On the choice of pressure for a specified lattice parameter c in CF4 (C2/c)

Calculations with HSE06+D3, carried out in VASP, are used to find the pressure at which CF4 (C2/c) has a lattice parameter c of 7.4305 Å, to within 0.0200 Å. At settings other than 0, 2, 4, 6 and 8 GPa, no runs could be done.

The search begins at 6 GPa, where the result is 7.4849 Å.

The current result is too high, and pressure usually shortens the lattice parameters. This fixes the side on which the next setting is chosen. At 8 GPa the calculation gives 7.3677 Å. The settings 6 GPa and 8 GPa are adjacent, and the target of 7.4305 Å lies between their results, but neither result falls within the tolerance. The closer of the two is 6 GPa, with 7.4849 Å. Linear interpolation between them reaches the target at about 6.9 GPa.